The target is an electron affinity of 0.62 eV, within 0.06 eV, among 8 films with (110) faces. Calculations with PBEsol in CP2K 2026.2 were done for one candidate at a time. All structures had first been relaxed with PBE, and these relaxed structures were then used for the calculations. For each of the candidates, the band gap is known from previous calculations. These values are given below.

| candidate | crystal structure | film | band gap (eV) |
|---|---|---|---|
| AgIO4(110) | I-42m | 3.7 Å | 1.2 |
| MgZnCd2S2O2(110) | Amm2 | 8.7 Å | 1.2 |
| CsH(110) | CsCl type | 13.6 Å | 2.2 |
| In2AsP(110) | I-42d | 12.9 Å | 0.7 |
| BN(110) | zinc blende | 12.8 Å | 2.4 |
| AgBiO2(110) | Pmc2_1 | 10.6 Å | 1.5 |
| LiInTe2(110) | I-42d | 6.9 Å | 1.6 |
| InAlN2(110) | I-42d | 5.0 Å | 0.6 |

Previous results indicate that, for films with (110) faces, those with a larger band gap tend to have a smaller electron affinity. I used this to select the candidates.

1. For the first candidate, In2AsP(110), the electron affinity is 4.28 eV.
2. The value is above the target, so the next candidate has a larger band gap. This is CsH(110) (2.2 eV), which gives 0.60 eV.

This lies close enough to the target of 0.62 eV, so the search ended with this crystal after two runs.